At which thickness of a film with (110) faces does the band gap of TiO2 (I4_1/amd) reach 2.605 eV, within 0.020 eV? We answer this with r2SCAN+rVV10 calculations in the unnamed plane-wave code. Calculations can be done at 4, 6.7, 9.3 and 12 Å only, which sets the resolution of the answer.

We start at 12 Å and obtain 2.647 eV. Run one was made at the edge of the available settings. Its value was too high, which leaves settings on one side only. Setting 6.7 Å comes next and gives 2.602 eV. The result is close enough to 2.605 eV, and no further runs are needed.